Goal of this search: a band gap of 2.90 eV for BaYSe2F (P4/mmm), with a tolerance of 0.01 eV. The setting varied is biaxial strain in the (001) plane. Calculations use G0W0@r2SCAN in VASP 6.6.1. The geometry was not relaxed here. That step used r2SCAN beforehand. The choice of settings is fixed. Calculations can be done at -3, -2, -1 and 0 %, and at no other values.

The search begins at 0 %, with a result of 3.03 eV. At the end of the range, the first run gave a value that is too high. That leaves settings on one side only. Next is −1 %, which gives 2.99 eV. The linear estimate from the last two runs is −3.3 %. Nearest to that is −3 %, which gives 2.88 eV. One side of the target is at −3 %, the other at −1 %. The run at −2 %, between them, gives 2.94 eV. At this point the search stops. Neither −3 % nor −2 % is within the tolerance, although 2.90 eV lies between their results. The two are neighbours. Closest is −3 %, with 2.88 eV. Interpolating linearly gives about −2.7 % for the target.